Here is our question. Which of 12 crystals that contain potassium has a band gap of 5.020 eV, within 0.200 eV? We calculate the band gap for one candidate at a time, using PBEsol in FLEUR MaX-R8.1. Before these calculations, the structures were relaxed. The method used for that step was r2SCAN.

Before starting, look at the mean atomic mass. The table gives it for all candidates.

| candidate | mean atomic mass (u) |
|---|---|
| K2LiScCl6 (Fm-3m) | 34 |
| KCl (rock salt) | 37 |
| KTl2Bi3S6 (C2/m) | 106 |
| K2PtCl4 (P4/mmm) | 59 |
| KIn6Ag4 (P-6m2) | 105 |
| KP2 (cubic Laves) | 34 |
| K2NaAlF6 (Fm-3m) | 24 |
| KPb2 (cubic Laves) | 151 |
| KHgBr3 (cubic perovskite) | 96 |
| KSn2 (cubic Laves) | 92 |
| Cs2KInI6 (Fm-3m) | 118 |
| KMgBiH6 (P3m1) | 31 |

We can use earlier results for crystals that contain potassium. In these, a higher mean atomic mass usually comes with a smaller band gap. So the mean atomic mass helps us choose.

The search starts at K2NaAlF6. There the band gap is 7.150 eV. The value lies above the target. The next candidate should have a higher mean atomic mass. K2PtCl4 has 59 u, and it gives 1.773 eV. A straight line through the last two results puts the target at a mean atomic mass of about 38 u. Of the remaining candidates, KCl comes nearest (37 u), and it gives 5.031 eV. This crystal fits. The search is over.